# Tuning the lattice parameter a of LaZn3Si2 (P6/mmm) by share of Si replaced by Pb

For LaZn3Si2 (P6/mmm), the question is which share of Si replaced by Pb gives a lattice parameter a of 5.603 Å within 0.020 Å. Each run is a PBEsol calculation in VASP 6.6.1. Calculations are available only at 0, 25, 50, 75 and 100 %.

First run: 50 %, giving 5.680 Å.

Above target, direction unknown: a run at 25 % gives 5.602 Å.

The result lies within the tolerance, and the search stops here.

Interpolating between runs gives about 25.3 % for exactly 5.603 Å.